Question: at which shear strain between [100] and [001] does the mean nearest-neighbour distance of WSi2 (I4/mmm) reach 2.5612 Å, within 0.0006 Å? Calculations with HISS in the unnamed code answer it. Runs are possible only at 0, +1.8, +3.6 and +5.4 %.

The first try uses 0 % and yields 2.5688 Å. The opening run takes an extreme setting. Its value comes out too high, so only the settings on one side stay in play. Next is +1.8 %, which gives 2.5649 Å. A straight line through the last two results puts the target at roughly +3.5 %. At +3.6 %, the nearest setting available, the value is 2.5610 Å. This lies within the tolerance, so the search ends after three runs.